The task is to find the number of layers at which HfS2 (CdI2 type) has a minimum direct gap of 1.91 eV, within 0.01 eV. I use LDA in Quantum ESPRESSO for the calculations. All calculations start from structures relaxed with another method, PBE+D3(BJ). For this exercise, runs are possible at 1, 2, 3 and 4 layers only.

At 4 layers, the first result is 1.77 eV. Because the first setting was already the last one available in its direction, a value that is too low leaves me with one side to search. I pick 3 layers and obtain 1.82 eV.

I moved in the right direction but fell short, so the next run is at 2 layers, further on. It gives 1.91 eV. Close enough: the search finishes here, after three runs in total.

The table below lists all the runs I have just described, in the order in which I made them.

```
layers  minimum direct gap (eV)
4                          1.77
3                          1.82
2                          1.91
```